**Screening crystals that contain carbon for a chosen minimum direct gap**

Let's find a crystal among 9 crystals that contain carbon whose minimum direct gap is 4.4 eV, within 0.2 eV. We run GPAW with r2SCAN on one candidate at a time. We start from what earlier calculations tell us about the volume per atom of each candidate:

| candidate | structure | volume per atom (Å³) |
|---|---|---|
| SiC | R-3m | 11.00 |
| SiC | wurtzite | 10.39 |
| CaAl2C2 | P-3m1 | 13.04 |
| CdGeCS | Pmm2 | 17.83 |
| BaCO3 | R3m | 15.07 |
| SiC | P-6m2 | 11.00 |
| ZrSi5C6 | P3m1 | 11.31 |
| ScAuC | P6_3mc | 15.25 |
| Y2H2C | I-4m2 | 21.59 |

We can use a trend from earlier results: among crystals that contain carbon, when the volume per atom goes up, the minimum direct gap mostly goes down. So when the minimum direct gap should be smaller, we pick a candidate whose volume per atom is larger.

1. First up is ScAuC, with a minimum direct gap of 0.5 eV.
2. With the value below the target, SiC (wurtzite) is tried next for its smaller volume per atom of 10.39 Å³. The result is 4.5 eV.

That settles it: this is the crystal we were looking for, found after two runs.